Target: a band gap of 0.54 eV within 0.08 eV, among 11 crystals of space group P1. Each candidate was calculated individually with PBEsol using VASP 6.6.1.

Earlier calculations give the following values of the mean nearest-neighbour distance for the candidates.

| candidate | mean nearest-neighbour distance (Å) |
|---|---|
| Al3GaIn4As4P4 | 2.4446 |
| Ga2CdSe4 | 2.4353 |
| SiSn3 | 2.6146 |
| KBa2Na3Sn2O8 | 2.2309 |
| AlGaIn2Te6 | 2.6385 |
| Zn4Sn4SbP7 | 2.4114 |
| Si2SnS3O3 | 1.8312 |
| In12BiSb2As3P6 | 2.5961 |
| Mg4Ga2Ag2Se3S5 | 2.3707 |
| Ga12BiSb2As3P6 | 2.4047 |
| LuScSiGeO7 | 1.7659 |

Among crystals of space group P1, a larger mean nearest-neighbour distance has mostly gone with a smaller band gap in earlier results, and the selection was made accordingly.

The search starts with LuScSiGeO7, which gives 4.55 eV. This is above the target, so a crystal with a larger mean nearest-neighbour distance was chosen next: AlGaIn2Te6, whose mean nearest-neighbour distance is 2.6385 Å. It gives 0.59 eV. The result matches the target of 0.54 eV within the tolerance, so this is the crystal sought.